Calculations with PBEsol in Quantum ESPRESSO 7.5 were used to find the thickness of a film with (10-10) faces that brought the electron affinity of AlSb (wurtzite) to 3.440 eV, within 0.020 eV. The runs were limited to 3.8, 7.5, 11.3 and 15.1 Å. No other settings were possible.

Run 1 was made at 7.5 Å and gave 3.917 eV. Since the value was too high and one run gave no direction, the next run was placed at 15.1 Å. Result: 3.928 eV. The result moved away from the target, so the setting was changed to 3.8 Å, on the other side. Result: 3.432 eV. That met the target within the tolerance. The search was closed after three runs.